We search 10 crystals that contain hafnium for a formation energy of -0.6592 eV/atom, allowing a tolerance of 0.1000 eV/atom. Each candidate is treated individually with GPAW at the PBEsol level. Previously calculated values of the volume per atom are available for all candidates and are reported in the table that follows.

```
candidate   structure  volume per atom (Å³)
HfTi2WSi4          Pm                 14.93
Ba3Hf2TiO9     P4/mmm                 13.90
Zr2HfN3        I4/mmm                 11.63
HfTiNb2Si8         P2                 14.62
HfGeSn2As4         Cm                 27.98
HfVO4          Pmn2_1                 12.52
HfN         rock salt                 11.44
Zr3Hf           P-6m2                 22.22
ZrHfN2          P-3m1                 12.06
Zr2Hf2CuAu       C2/m                 19.37
```

Earlier results for crystals that contain hafnium show that those with a larger volume per atom mostly also have a higher formation energy. This tendency guides the choice of candidates.

We begin with ZrHfN2, for which the formation energy comes out as -1.5680 eV/atom.

The value lies below the target. The next candidate, HfTi2WSi4, has a larger volume per atom of 14.93 Å³ and gives -0.6357 eV/atom.

Its result meets the target of -0.6592 eV/atom, so this is the crystal that was looked for.